Using the pressure to bring the lattice parameter c of TlBiS2 (R-3m) to a wanted value

Using MACE and MACE-MPA-0, we search for the pressure at which TlBiS2 (R-3m) reaches a lattice parameter c of 22.4674 Å within 0.0300 Å. Calculations are available only at the following settings: 0, 1, 2 and 4 GPa.

We begin at 1 GPa and obtain 22.2741 Å. Physics tells us that pressure usually shortens the lattice parameters. With the current value too low, the search moves to 0 GPa, which gives 22.4809 Å. That value lies close enough to the target of 22.4674 Å, and the search stops after two runs.